This entry searches 12 crystals that contain mercury for a formation energy of −0.522 eV/atom within 0.010 eV/atom, calculating one candidate at a time by PBEsol in the unnamed plane-wave code.

For every candidate I already have the mean atomic mass, as the following table shows.

| candidate | structure | mean atomic mass (u) |
|---|---|---|
| Zn2CdHgTe4 | R3m | 119.3 |
| Zn3Hg2SeS4 | R3m | 80.5 |
| InAgHg2Te4 | I-42m | 141.8 |
| HgPbSeS | Pmm2 | 129.7 |
| Hg3TeSeS | P3m1 | 140.1 |
| MgZnHgO3 | P3m1 | 56.4 |
| Y4CdAgHg2 | R-3m | 122.1 |
| Na4ZnHg3As4 | I-42m | 88.2 |
| Mg2Cd2HgTe5 | C2 | 111.2 |
| HgPb2Te2Se | I4/mmm | 158.2 |
| Zn5HgTe3Se3 | P3m1 | 95.6 |
| ZnHg3Te2S2 | Cm | 123.3 |

Earlier results for crystals that contain mercury show that those with a higher mean atomic mass mostly have a higher formation energy, and I use this to guide the choice. I start with Y4CdAgHg2 and obtain −0.490 eV/atom. The value exceeds the target. Next comes Zn2CdHgTe4, with a lower mean atomic mass of 119.3 u, and it gives −0.310 eV/atom. Contrary to the rule of thumb, Zn2CdHgTe4 lands further from the target. The mean atomic mass evidently does not decide everything, and the search goes on. To bring the value down I take Zn5HgTe3Se3, whose mean atomic mass of 95.6 u is lower. It yields −0.435 eV/atom. From the last two results, a straight line points to a mean atomic mass of about 79.1 u. I take Zn3Hg2SeS4, whose mean atomic mass of 80.5 u is the closest remaining, and get −0.515 eV/atom. This run settles the question. Zn3Hg2SeS4 has a value of −0.515 eV/atom.